Reaching a wanted minimum direct gap in Mo3Te2Se3S (single layer): a scan of the biaxial strain in its plane

Calculations with PBEsol in GPAW 26.7.0 are used to find the biaxial strain in its plane at which Mo3Te2Se3S (single layer) has a minimum direct gap of 1.46 eV, to within 0.01 eV. The choice is limited to -0.5, 0, +0.5 and +1 %, because runs were possible only at these settings.

Starting at 0 % gives a value of 1.41 eV.

Because the value is too low and one run gives no direction, a second calculation is done at +0.5 %. The result is 1.37 eV.

A linear estimate from the last two runs puts the target at about -0.63 %, so the next run is at -0.5 %, the nearest setting available. It gives 1.46 eV.

This is within the tolerance, so the search ended after three runs.